The question here is at which pressure the lattice parameter a of YNbO4 (P-4m2) reaches 3.5744 Å, within 0.0030 Å. We answer it with MACE-MPA-0 calculations in MACE 0.3.16. The available settings are limited to 0, 4, 8 and 12 GPa.

Our first try is at 0 GPa, which gives 3.6180 Å. Our current value is too high, and pressure usually shortens the lattice parameters. The search therefore moves to 8 GPa, which gives 3.5763 Å. The result is close enough to the target, so we are done after two runs.